Aim: the pressure that brings the density of WO3 (P4/ncc) to 7.685 g/cm³, within 0.030 g/cm³. Method: PBEsol in VASP. The set of settings I can compute is fixed to 0, 2, 4 and 8 GPa, and no other setting can be checked.

Run 1 is at 4 GPa. It gives 7.438 g/cm³. So far the value is too low. It is known that pressure raises the density. I therefore choose 8 GPa as the next setting and obtain 7.680 g/cm³. With this the target is met, and I close the search after two runs.